Minimum direct gap across crystals that contain selenium: locating a wanted value

This search goes through 9 crystals that contain selenium to find one whose minimum direct gap is 1.477 eV, within 0.040 eV. Candidates are run one at a time with revTPSS in VASP 6.6.1. The relaxation of the structures was carried out with PBE, before the calculations reported here.

Each candidate's mean atomic mass is known in advance. The values are:

```
candidate    structure  mean atomic mass (u)
Zn3Cd2Se2S3        R3m                 67.51
RbK3SeS4           R3m                 45.55
RbK3Te4Se          R3m                 88.01
Pb3TeSeS            Cm                143.37
K2Na3Ag3Se4         Cm                 65.56
SnPb4Se3S2        R-3m                124.85
Mg2SeS            P3m1                 39.91
PbSe         rock salt                143.09
Zn2SeS             R3m                 60.45
```

Earlier results for crystals that contain selenium show that those with a higher mean atomic mass mostly have a smaller minimum direct gap. This guides which candidate to try next.

We start with Zn3Cd2Se2S3, which gives 0.845 eV.

The target lies above this result, so the search continues with Mg2SeS, which has a lower mean atomic mass of 39.91 u. It yields 3.026 eV.

Drawing a straight line through the last two results, we expect the target near a mean atomic mass of 59.51 u. The closest remaining candidate is Zn2SeS at 60.45 u, which gives 1.470 eV.

This is the crystal the search was looking for.